Using the unnamed code at the r2SCAN level, we searched for the pressure giving WSnO5 (I4mm) a lattice parameter a of 5.259 Å, within 0.002 Å. Calculations can only be run at the following settings: 0, 3, 6 and 12 GPa.

A first calculation at 0 GPa yields 5.282 Å. The value so far is too high. Since pressure usually shortens the lattice parameters, the next run uses 3 GPa, which gives 5.267 Å.

The last two points, joined by a straight line, meet the target at about 4.6 GPa. We used 6 GPa, the nearest setting, which gives 5.258 Å. This is close enough to 5.259 Å, and the search ends after three runs.